Finding the biaxial strain in the (0001) plane at which Cr7W6 (R-3m) reaches a target in-plane stress

Target: an in-plane stress of −5.78 GPa (tolerance 0.50 GPa) for Cr7W6 (R-3m), to be reached by adjusting the biaxial strain in the (0001) plane. Method PET-OMat-S, code UPET. The choice of setting is restricted to -1.5, -0.75, +0.75 and +1.5 %.

The search begins at +1.5 %, which gives 5.24 GPa.

The result so far is too high, and more stretching needs more tensile stress. This points to +0.75 %. Result: 2.70 GPa.

From the last two runs, a linear estimate gives roughly −1.75 %. The closest setting that can be used is −1.5 %. It yields −5.75 GPa.

This is within the tolerance, and the search ends after three runs.